In-plane stress of CuSe2O5 (C2/c) as a function of biaxial strain in the (010) plane

The question is which biaxial strain in the (010) plane gives CuSe2O5 (C2/c) an in-plane stress of -0.739 GPa, allowing 0.070 GPa. It is settled by rev-vdW-DF2 calculations in VASP. The data cover the settings -1.5, -0.75, +0.75 and +1.5 % and no others.

The search begins at +1.5 %, with a result of 0.608 GPa.

At this point the value is too high. From physics, more stretching needs more tensile stress, so -0.75 % comes next, with a result of -0.368 GPa.

Drawing a straight line through the two latest results puts the target near -1.61 %. At -1.5 %, the nearest setting, the result is -0.780 GPa.

With that, the result lies within the tolerance, and the search stops after three runs.